The task is to pick out, from 9 films that contain nitrogen, a crystal whose ionisation energy is 5.39 eV within 0.05 eV. Each candidate is calculated in turn with HSE06@PBE, using GPAW 26.7.0. Before these calculations, the structures had been relaxed with PBEsol.

For reference, these are the band gaps of the candidates, known from earlier calculations:

| candidate | crystal structure | film | band gap (eV) |
|---|---|---|---|
| AlGa2P2N(100) | Imm2 | 7.2 Å | 1.29 |
| Al2GaN3(010) | Imm2 | 18.7 Å | 3.70 |
| BaSrNF(11-20) | R3m | 5.8 Å | 1.21 |
| Si3N4(0001) | P6_3/m | 5.8 Å | 3.73 |
| B2PN(11-20) | R3m | 7.2 Å | 1.05 |
| K4TeC4S3N4(010) | – | 13 Å, Te at the surface | 4.62 |
| GaN(110) | zinc blende | 11.1 Å | 2.81 |
| GaAlN2(11-20) | P3m1 | 4.7 Å | 2.82 |
| BN(10-10) | wurtzite | 6.6 Å | 5.50 |

The choice was guided by earlier results for films that contain nitrogen, where those with a larger band gap mostly had a higher ionisation energy.

The first calculation, for BN(10-10), gave 6.53 eV. That is too high, so the next candidate has a smaller band gap: Si3N4(0001), with 3.73 eV. It gave 7.07 eV. Against the rule of thumb, Si3N4(0001) took the result further from the target. So the band gap is only part of the picture, and the search continues. Since the result is above the target, I moved to a smaller band gap and took AlGa2P2N(100) (1.29 eV), which gave 5.58 eV. The value is too high, so the next choice was B2PN(11-20), whose band gap is smaller at 1.05 eV. It came out at 5.42 eV. That matches the target of 5.39 eV within the tolerance, so this is the crystal I was looking for. It took four runs to find it.